## Looking through crystals that contain niobium for a given density of states near the Fermi level

I used PBEsol in VASP to find which of 12 crystals that contain niobium reaches a density of states near the Fermi level of 0.89 states/eV per atom. The tolerance was 0.04 states/eV per atom, and each run covered one candidate.

From earlier calculations we have the mean nearest-neighbour distance for each candidate:

```
candidate,structure,mean nearest-neighbour distance (Å)
HfTa2NbC4,R3m,2.231
NbCoRhRu,Pmmm,2.650
Ti4NbN5,C2/m,2.092
Nb3Co3Si2Ge,P-6,2.432
NbMnAs2,P-3m1,2.471
TiNb2PdSi4,Pm,2.522
Nb2FePt3,R-3m,2.629
Ti2NbC3,P-3m1,2.168
YNbB4,Pmmm,2.033
ZrTaNb2N4,P4/mmm,2.189
Hf2TiNbSi4,Pmmm,2.620
NbCu2,cubic Laves,2.557
```

I went by a trend seen in earlier results for crystals that contain niobium. Those with a larger mean nearest-neighbour distance mostly have a higher density of states near the Fermi level. YNbB4 came first. Its density of states near the Fermi level is 0.13 states/eV per atom. This falls short. NbMnAs2 has a larger mean nearest-neighbour distance, 2.471 Å, so I tried it next. It gives 0.60 states/eV per atom. The value is too low. Next came Hf2TiNbSi4, with a larger mean nearest-neighbour distance of 2.620 Å. That gives 0.52 states/eV per atom. Hf2TiNbSi4 took the result further from the target. That shows the mean nearest-neighbour distance is only a rough guide. Since the value is too low, a candidate with a larger mean nearest-neighbour distance is chosen, namely NbCoRhRu (2.650 Å). The calculation gives 0.90 states/eV per atom. That matches the target of 0.89 states/eV per atom. The search ends with this crystal, after four runs.